The aim is to find which of 9 crystals that contain boron has a density of 3.8 g/cm³ within 0.2 g/cm³. Calculations with PBEsol in VASP 6.6.1 treat the candidates one after the other.

For every candidate, the mean atomic mass is already known and appears in the table below.

```
candidate,structure,mean atomic mass (u)
Al2B2SbN3,Cm,30
Ag2BC,P-6m2,60
BSbP2,P-4m2,49
ScBN2,P4/mmm,21
AlGaIn5BP8,Pm,58
NbCrB7C,Pm,23
MnFe2PdB2,Cmm2,49
B2PN,P-4m2,17
Al3BN4,Pm,18
```

The choice follows a trend from earlier results: among crystals that contain boron, a higher mean atomic mass mostly comes with a higher density.

1. The first candidate is AlGaIn5BP8, whose density comes out at 4.4 g/cm³.
2. The result lies above the target, which points to BSbP2 with its lower mean atomic mass of 49 u. It yields 4.6 g/cm³.
3. The result for BSbP2 moves away from the target, against the rule of thumb, so the mean atomic mass is not all that counts. We continue the search. Since the result is too high, the next candidate has a lower mean atomic mass. Al2B2SbN3 (30 u) gives 3.7 g/cm³.

This crystal fulfils the criterion, which concludes the search.